**Tuning the mean nearest-neighbour distance of LuYAl2O6 (R32) by pressure**

At which pressure does the mean nearest-neighbour distance of LuYAl2O6 (R32) come to 1.947 Å, within 0.001 Å? I settle this with r2SCAN calculations in VASP. The set of settings I can compute is fixed to 0, 1.5, 3 and 6 GPa, and no other setting can be checked.

I start at 3 GPa. The result is 1.943 Å.

The last run left the value too low. Given that pressure usually brings the atoms closer together, the next setting should be 0 GPa. With it I get 1.951 Å.

Drawing a straight line through the last two runs puts the target at roughly 1.5 GPa. I take 1.5 GPa, the nearest available, and get 1.947 Å.

This is within the tolerance, so I stop here.

All runs described so far are summarized below in the order in which I carried them out.

```
pressure (GPa)  mean nearest-neighbour distance (Å)
3                                             1.943
0                                             1.951
1.5                                           1.947
```